# Setting share of As replaced by Sb to reach a chosen transverse speed of sound in AlAs (zinc blende)

For AlAs (zinc blende), the question is which share of As replaced by Sb yields a transverse speed of sound of 2.911 km/s, within 0.040 km/s. The answer is sought through r2SCAN+D3(BJ) calculations performed with VASP 6.6.1. Only the settings 0, 25, 50, 75 and 100 % are accessible to the calculations.

The first run, at 0 %, gives 3.482 km/s. An extreme setting was used for the first run, and the resulting value exceeded the target. The remaining settings all lie on one side of it. Of these, 50 % came next and gave 3.066 km/s.

The straight line through the previous two results meets the target at about 69 %. Taking the nearest available setting, 75 %, the value obtained is 2.906 km/s. The value is sufficiently close to the target of 2.911 km/s, and the search is complete after three runs.